## The pressure that gives Nb2Ru9Mo (P4/mmm) a chosen lattice parameter a

At which pressure does the lattice parameter a of Nb2Ru9Mo (P4/mmm) reach 3.875 Å? A deviation of 0.001 Å is allowed. The runs use MACE-MPA-0 in MACE. The settings at which a calculation may be performed are restricted to 0, 2, 4 and 6 GPa.

The search begins at 0 GPa. There the value is 3.902 Å. So far the result was too high. It is known that pressure usually shortens the lattice parameters. That pointed to 2 GPa as the next setting. The run gave 3.893 Å.

A linear estimate puts the target near 6.0 GPa. The nearest setting available is 6 GPa. There the result is 3.875 Å. The target is 3.875 Å, and this is within the tolerance. We stop here.